Setting the Fermi velocity of CaCuO2 (P4/mmm) by varying the biaxial strain in the (001) plane

We determine the biaxial strain in the (001) plane at which CaCuO2 (P4/mmm) has a Fermi velocity of 5.979 ×10⁵ m/s. The tolerance is 0.040 ×10⁵ m/s. Calculations use LDA as implemented in VASP 6.6.1. Calculations are available only at 0, +1.2, +2.4 and +3.6 %.

At 0 %, the first calculation yields 6.735 ×10⁵ m/s. The opening run, at an extreme setting, returns too high a value. This leaves settings on one side only. With +1.2 %, the result is 6.536 ×10⁵ m/s. A linear estimate from the last two runs points to about +4.6 %. We run the closest available setting, +3.6 %. This yields 5.953 ×10⁵ m/s. This agrees with the target within the tolerance, and the search ends.